At what share of Mg replaced by Ca does the formation energy of Mg4OF6 (P4_2/nmc) reach −3.79 eV/atom, within 0.02 eV/atom? We answer this with PBEsol calculations in VASP 6.6.1. The settings open to us are limited to 0, 12.5, 50, 75 and 100 %.

At 0 % the result is −3.35 eV/atom. Starting from an extreme setting gave a value above the target. That leaves only the settings on one side, and 50 % comes next, at −3.53 eV/atom. The change was in the right direction but too small, so the next run is at 75 %, giving −3.65 eV/atom. The result moved towards the target without reaching it. Going further, to 100 %, gives −3.78 eV/atom. That is within the tolerance of the target, so the search stops here.